Here I determine, with r2SCAN calculations in the unnamed code, the biaxial strain in the (10-10) plane at which Sc (hcp) has a maximum zone-centre phonon frequency without LO shift of 217 cm⁻¹ within 1 cm⁻¹. The available settings are 0, +0.75, +1.5 and +2.25 %, and I have no runs between them.

At +1.5 %, the first result is 224 cm⁻¹. The result lies above the target, but the direction is not yet clear from one run, so I try 0 %. That gives 236 cm⁻¹. From a straight line through the last two points, the target should lie at about +2.38 %. The closest setting I can use is +2.25 %, and it gives 217 cm⁻¹. This meets the target: at +2.25 % the value is 217 cm⁻¹, after three runs.